### Setting the lattice parameter a of V (bcc) through the share of V replaced by W

For V (bcc), the share of V replaced by W is sought at which the lattice parameter a equals 3.044 Å within a tolerance of 0.010 Å. The calculations use PET-OMat-S in UPET 0.3.1. At settings other than 0, 25, 50, 75 and 100 %, no runs could be done.

The first run, at 50 %, gives 3.084 Å. As the value is too high and its dependence on the setting is not yet known, a second calculation is performed at 100 %. It yields 3.186 Å. A straight line through the last two runs reaches the target at about 30 %. The nearest available setting is 25 %, which gives 3.043 Å. The result therefore agrees with the target of 3.044 Å within the tolerance, and no further run is needed.